One at a time, 12 crystals of four elements are examined with HSE06@PBE in GPAW to find a crystal whose minimum direct gap comes to 0.8 eV, within 0.1 eV. The atomic positions and cell shapes come from a prior relaxation at the PBE+D3(BJ) level. The mean atomic mass is already known for each candidate and is listed in the following table.

| candidate | structure | mean atomic mass (u) |
|---|---|---|
| WMo3Se3S5 | P3m1 | 72.4 |
| SrZrI2O2 | P4mm | 77.4 |
| ZrSn4Se2S8 | P3m1 | 65.4 |
| Al2AsPO8 | P222 | 24.0 |
| InBi2SbS6 | Cm | 84.7 |
| K4PbTeC | R3m | 71.9 |
| MgHgBr2Cl2 | Cm | 75.9 |
| BiSbSe2I2 | Pmc2_1 | 123.7 |
| W3MoTe4Se4 | Cm | 122.8 |
| BiAsTeSe2 | R3m | 113.9 |
| In4Te2SeS | Cm | 103.2 |
| ZrPbS2F2 | P4mm | 66.8 |

The choice of candidates is guided by a trend seen in earlier results for crystals of four elements, in which a higher mean atomic mass is mostly accompanied by a smaller minimum direct gap.

For InBi2SbS6, the first crystal examined, the result is 1.5 eV.

With the value above the target, In4Te2SeS is chosen for its higher mean atomic mass of 103.2 u. Its result is 0.8 eV.

That matches the target of 0.8 eV, so this crystal is the one being looked for.